Goal: an ionisation energy of 4.045 eV, within 0.100 eV. Candidates: 9 films that contain scandium. Method: r2SCAN+rVV10 in VASP 6.6.1, one candidate per run. The geometries used here were relaxed with another method, PBEsol.

Earlier calculations provide the band gap. The table shows it for each candidate.

```
candidate        crystal structure                     film  band gap (eV)
Sc2S3(010)                    C2/m                   10.9 Å            1.7
ScTaO4(010)                   P2/c                   11.4 Å            4.5
ScPO4(110)                I4_1/amd                    9.3 Å            4.8
BaLaScHfO6(001)                  –   9 Å, Sc at the surface            4.1
ScAlN2(11-20)                 P3m1                   10.0 Å            2.6
Sc4InN5(001)                  I4/m                    6.8 Å            1.6
Sc2Al3N5(001)                    –  10 Å, Sc at the surface            0.8
Sc2CS(11-20)                  P3m1                    5.6 Å            1.3
ScGaO3(10-10)             P6_3/mmc                    8.6 Å            1.9
```

Earlier results for films that contain scandium show that a larger band gap mostly goes with a higher ionisation energy. We use this to choose.

1. The first candidate is ScGaO3(10-10). Its ionisation energy comes out as 5.476 eV.
2. The value is too high. A smaller band gap should help, so we try Sc2Al3N5(001) (0.8 eV). It gives 2.622 eV.
3. The last two results give a straight line. The target lies at a band gap of about 1.3 eV. Of the candidates left, Sc2CS(11-20) is closest (1.3 eV). It gives 3.606 eV.
4. Linear estimate for the band gap: about 1.5 eV. Nearest remaining candidate: Sc4InN5(001), with 1.6 eV. Result: 4.114 eV.

The result meets 4.045 eV. This is the crystal we sought, found after four runs.